Our question is which of 11 crystals of the WC type has a lattice parameter c of 4.2005 Å, allowing a tolerance of 0.0800 Å. We calculate the lattice parameter c with PBE in VASP, one candidate after another.

To guide the search, we use the mean atomic mass, which is already known for every candidate and is listed in the following table.

| candidate | mean atomic mass (u) |
|---|---|
| MgCd | 68.36 |
| ZrTe | 109.41 |
| TiTa | 114.41 |
| TaC | 96.48 |
| InAg | 111.34 |
| InP | 72.90 |
| NiPt | 126.89 |
| HfRe | 182.35 |
| NbP | 61.94 |
| NbC | 52.46 |
| AlNi | 42.84 |

We can let earlier results guide the search. Among crystals of the WC type, those with a higher mean atomic mass have mostly also shown a larger lattice parameter c.

The first candidate is NbC, and the calculation gives a lattice parameter c of 2.8775 Å. The result is too low. Following our rule, we turn to NiPt, which has a higher mean atomic mass of 126.89 u, and obtain 4.2465 Å. This crystal therefore meets the target of 4.2005 Å within the tolerance, and the search stops after two runs.